Among 9 films that contain thorium, we look for one with a density of states near the Fermi level of 0.28 states/eV per atom, within 0.02 states/eV per atom. Each candidate is calculated in turn, using r2SCAN in the unnamed code.

Earlier calculations give the following values of mean nearest-neighbour distance for the candidates.

| candidate | crystal structure | film | mean nearest-neighbour distance (Å) |
|---|---|---|---|
| ThGa4Co(110) | Cmcm | 11.9 Å | 2.536 |
| ThPd(001) | Pnma | 11.6 Å | 2.904 |
| ThCu2(11-20) | P6/mmm | 10.8 Å | 2.657 |
| ThPd2Si2(100) | I4/mmm | 10.4 Å | 2.556 |
| Th2Al(101) | I4/mcm | 4.5 Å | 3.053 |
| ThNi2P2(100) | P4/nmm | 8.1 Å | 2.365 |
| ThS(110) | rock salt | 10.0 Å | 2.830 |
| ThInNi(10-10) | P-62m | 18.8 Å | 2.799 |
| ThRu2B2(001) | Fddd | 5.0 Å | 2.163 |

We choose with a rule drawn from earlier results for films that contain thorium: a larger mean nearest-neighbour distance mostly means a higher density of states near the Fermi level.

We calculate ThCu2(11-20) first and obtain 0.80 states/eV per atom. The value exceeds the target, so we turn to a crystal with a smaller mean nearest-neighbour distance. For ThNi2P2(100), at 2.365 Å, the result is 0.44 states/eV per atom. The linear estimate from the last two results places the target near a mean nearest-neighbour distance of 2.235 Å. The closest remaining candidate is ThRu2B2(001), at 2.163 Å, which yields 0.28 states/eV per atom. This result is within the tolerance of the target value, so the search stops, having needed three runs.